## Finding a crystal with a given minimum direct gap among crystals of space group I-4

The aim is to find which of 14 crystals of space group I-4 has a minimum direct gap of 2.56 eV, within 0.10 eV. The minimum direct gap is calculated with PBEsol in VASP, one candidate at a time.

Previous calculations supply the volume per atom of all candidates, as shown in the table below.

| candidate | volume per atom (Å³) |
|---|---|
| BNO4 | 8.06 |
| BaMgWMoO8 | 13.65 |
| LiCdPS4 | 22.94 |
| MgAg2GeTe4 | 31.03 |
| YV2GaO8 | 10.68 |
| SiGeSn2O8 | 10.09 |
| Mg2SiGeN4 | 11.17 |
| LiSiBSe4 | 21.37 |
| LiIn2AgSe4 | 26.56 |
| CdCuAgSiSe4 | 23.43 |
| ZnAg2SiTe4 | 28.97 |
| ZnHgSnS4 | 23.74 |
| YAlGa2N4 | 12.53 |
| ZnSnPbSe4 | 30.38 |

Among crystals of space group I-4, a larger volume per atom has mostly gone together with a smaller minimum direct gap in earlier results, and the search uses this as a guide. The first candidate is BaMgWMoO8, and its minimum direct gap comes out as 3.16 eV. As the result exceeds the target, we turn to a crystal with a larger volume per atom, namely LiSiBSe4 (21.37 Å³), which yields 2.56 eV. This is the crystal the search was looking for, so no further candidates need to be checked.